You want to know which of 10 crystals of 5 elements comes to a formation energy of −1.4245 eV/atom, give or take 0.0900 eV/atom. I work through them one at a time with PBEsol in VASP.

Earlier calculations give the volume per atom for each candidate, listed below.

```
candidate	structure	volume per atom (Å³)
KBaNbSnO6	F-43m	13.4
ScAl2GeNO	R-3m	13.8
CuAgHgSnSe4	I-4	25.8
CsRbInAgCl6	F-43m	27.7
CdAg2SnTe2Se2	Aem2	30.0
MgCdWGeO6	R3	12.3
ZrHfSiGeS2	Pmm2	16.7
Na2SnPCO7	P2_1/m	13.8
Ga4In4Bi3SbAs4	R3m	29.5
BaNaHfNbO6	F-43m	13.3
```

Earlier results for crystals of 5 elements show that those with a larger volume per atom mostly have a higher formation energy, and I use that to guide the choice.

I start with KBaNbSnO6, which gives −2.5102 eV/atom. Too low, so I move to a larger volume per atom. CuAgHgSnSe4 has 25.8 Å³ and comes out at −0.2341 eV/atom. The value is too high. Next is ZrHfSiGeS2, with a smaller volume per atom of 16.7 Å³, and it gives −1.2587 eV/atom. Too high, so I move to a smaller volume per atom. ScAl2GeNO has 13.8 Å³ and comes out at −1.3975 eV/atom. This lies within the tolerance, so the search ends with this crystal after four runs.